Suppose we need the mean nearest-neighbour distance of Al2O3 (R-3c) to be 1.805 Å, within 0.003 Å. We find the thickness of a film with (0001) faces that achieves this by calculating with SevenNet-0 in SevenNet at one setting after another. Runs were not possible at arbitrary settings. We could use 4.3, 6.5, 8.7 and 10.8 Å and no others.

To start, we try 6.5 Å, which gives 1.791 Å.

This is too low, and a single run does not tell us which way to go. So we make a second run, at 8.7 Å, which gives 1.804 Å. This result meets the target within the tolerance, so we stopped the search at this point.